This part of the data set asks at which share of Zn replaced by Hg the shear modulus of ZnS (zinc blende) reaches 25.44 GPa, within 0.90 GPa. The answer comes from calculations with PBEsol in Quantum ESPRESSO 7.5. The data set contains runs for 0, 25, 50, 75 and 100 %, and for no other settings.

The first run, at 50 %, gives 22.87 GPa.

That is too low, but one result alone does not tell which way to move. So the next run is at 25 %, which gives 27.55 GPa. The search stops here without a setting that fits. The neighbouring settings 25 % and 50 % give results on both sides of 25.44 GPa, but both are outside the tolerance. The closer of the two is 25 %, with 27.55 GPa. A straight line between them suggests about 36 % as the point where the target would be met.